We want the pressure at which Y2Br3N (Ibam) has a mean nearest-neighbour distance of 2.5786 Å, to within 0.0020 Å. To find it we run SevenNet-l3i5 in SevenNet 0.13.0 at several settings. The setup allows runs at 0, 1.5, 3 and 4.5 GPa and at nothing in between.

We start at 0 GPa and get 2.5949 Å. The current result is too high. It helps to recall that pressure usually brings the atoms closer together. Following that, we moved to 3 GPa, with a result of 2.5656 Å. Drawing a straight line through the last two points puts the target near 1.7 GPa. So we go to 1.5 GPa, which gives 2.5794 Å. That meets the target of 2.5786 Å within the tolerance, so no further runs are needed.

For reference, here are all the runs from this entry, in the order they were done.

| pressure (GPa) | mean nearest-neighbour distance (Å) |
|---|---|
| 0 | 2.5949 |
| 3 | 2.5656 |
| 1.5 | 2.5794 |